Here we search 8 crystals of space group Im-3m for one whose transverse speed of sound comes to 1.51 km/s within 0.06 km/s. Calculations with PBE in SIESTA are run for one candidate at a time. The following table gives, for each candidate, the volume per atom found in earlier calculations.

```
candidate  volume per atom (Å³)
MgSc3Ag4                 19.925
Cs4I3Cl                  44.969
Cs4I3Br                  45.854
Al4RhRu3                 13.581
Cs4ICl3                  38.788
Mg3ScAg4                 19.248
Cs4IBr3                  41.934
Al4RhIr3                 13.724
```

To choose among the candidates, we relied on a trend seen in earlier results for crystals of space group Im-3m: a larger volume per atom mostly goes with a lower transverse speed of sound.

The first candidate is Mg3ScAg4, and its transverse speed of sound comes out as 2.16 km/s. That lies above the target, so we move to MgSc3Ag4, which has a larger volume per atom of 19.925 Å³. The calculation gives 2.25 km/s. Against the rule of thumb, MgSc3Ag4 takes us further from the target. The volume per atom is clearly not the whole story, but the search goes on. Since we are above the target, we look for a larger volume per atom. For Cs4IBr3 it is 41.934 Å³, and the result is 1.39 km/s. A linear estimate from the last two results points to a volume per atom of roughly 38.863 Å³. Among the crystals not yet calculated, Cs4ICl3 is nearest at 38.788 Å³, and we obtain 1.47 km/s. This is the crystal we were looking for, so the search ends here after four runs.